The task is to find the isotropic strain at which PbS (Cmcm) has a volume per atom of 24.5 Å³, to within 0.3 Å³. The calculations use r2SCAN+rVV10 in the unnamed plane-wave code. Only the settings -1.83, 0, +0.43, +1.31, +3.71 and +5.4 % are available for runs.

We start at +1.31 % and obtain 26.8 Å³. So far the result is too high. We know that a stretched lattice has more volume per atom. This points to −1.83 % as the next setting, which gives 24.4 Å³. The value is close enough to the target, so the search ends after two runs.